Looking for the strain along [1-100] under uniaxial stress that gives ScAlN2 (R3m) a volume per atom of 12.33 Å³ (within 0.01 Å³). Using PET-MAD-S 1.6 in UPET. We can compute at -1.6, -0.8, 0, +0.8 and +1.6 % and at no other settings.

First calculation at 0 % gives 12.41 Å³. The result is too high. From physics, stretching a crystal usually gives it more volume. So the search goes to -0.8 %. It gives 12.37 Å³. From a straight line through the last two results: about -1.60 %. Nearest setting, -1.6 %, gives 12.32 Å³. This meets the target of 12.33 Å³. Done after three runs.

The runs above, listed in order:

```
strain (%)	volume per atom (Å³)
0	12.41
-0.8	12.37
-1.6	12.32
```